**Adjusting biaxial strain in the (001) plane to reach a target mean nearest-neighbour distance for MgCdCu4Si2Se8 (Pm)**

Using the chgnet package with CHGNet 0.3.0, we determined which biaxial strain in the (001) plane brings the mean nearest-neighbour distance of MgCdCu4Si2Se8 (Pm) to 2.3893 Å, allowing a deviation of 0.0006 Å. Runs are available at -2, -1, 0, +1 and +2 % and at no other settings.

A calculation at -1 % gives a value of 2.3864 Å. Because stretching a crystal usually moves its atoms apart, a result that is too low points towards 0 %. The calculation at that setting gives 2.3895 Å. With the target of 2.3893 Å now matched within the tolerance, the search ends after two runs.